For TeSe5 (C2), we seek the biaxial strain in the (010) plane at which the density equals 5.68 g/cm³ within 0.01 g/cm³, using PET-OMAD-S calculations in UPET. For reference, the available settings are 0, +0.5, +1 and +1.5 %, and no others.

Starting at 0 %, the calculation gives 5.72 g/cm³. A value that is too high calls for a change of setting, and stretching a crystal usually lowers its density. The next choice is +1 %, with a result of 5.65 g/cm³. From the last two runs, a linear estimate gives roughly +0.57 %. The next run is at +0.5 %, the nearest available setting, with a result of 5.68 g/cm³. The value is now close enough to 5.68 g/cm³, and the search ends after three runs.